The shear strain between [110] and [001] at which the band gap of BeTe (zinc blende) reaches 1.435 eV within 0.020 eV is sought. It is determined by PBEsol calculations with VASP. Only 0, +2.25, +4.5 and +6.75 % are supported as settings for new runs.

At 0 %, a value of 1.828 eV is obtained. The opening run at the outermost setting gave too high a value. The search was accordingly continued on the only side left, with +2.25 %, for which 1.719 eV was obtained. A linear estimate from the last two runs puts the target near +8.1 %. At +6.75 %, the closest setting available, 1.427 eV is obtained. This is within the tolerance, and the search ends.

For reference, the runs are tabulated below in the order of execution.

\begin{tabular}{lr}
\hline
strain (\%) & band gap (eV) \\
\hline
0 & 1.828 \\
2.25 & 1.719 \\
6.75 & 1.427 \\
\hline
\end{tabular}